I wanted to find the strain along [010] under uniaxial stress at which Al4GaP5 (Imm2) had a transverse strain of −0.23 %, to within 0.03 %, and ran PET-OMat-S+D3(BJ) calculations in UPET to find it. The calculations could only be run at -1, -0.5, +0.5 and +1 %.

I started at −1 %, which gave 0.26 %. With the result too high, I used the fact that a crystal that is stretched in one direction usually shrinks across it to pick the side of the next step. +0.5 % gave −0.12 %. A linear estimate from the previous two points gave about +0.93 %. I ran the nearest available setting, +1 %, which gave −0.25 %. With that run inside the tolerance, the search was complete after three runs.

All runs mentioned so far are collected below in the order they were carried out.

```
strain (%)  transverse strain (%)
−1                           0.26
0.5                         −0.12
1                           −0.25
```